## Finding the strain along [010] under uniaxial stress at which Al2O3 (C2/m) reaches a target minimum direct gap

Using the unnamed code with PBE, we search for the strain along [010] under uniaxial stress that gives Al2O3 (C2/m) a minimum direct gap of 4.735 eV, accepting any result within 0.005 eV of this value. Runs are available at -0.5, 0, +0.5 and +1 % and at no other setting.

At +0.5 %, the starting point of the search, the result is 4.700 eV. This value is too low, and since a single run does not show which way to go, a second run is made at +1 %. It gives 4.665 eV. From a straight line through the last two points, the target should lie at about 0.00 %. The closest setting that can be used is 0 %, which yields 4.735 eV. This lies within the tolerance around the target of 4.735 eV, so the search ends here after three runs.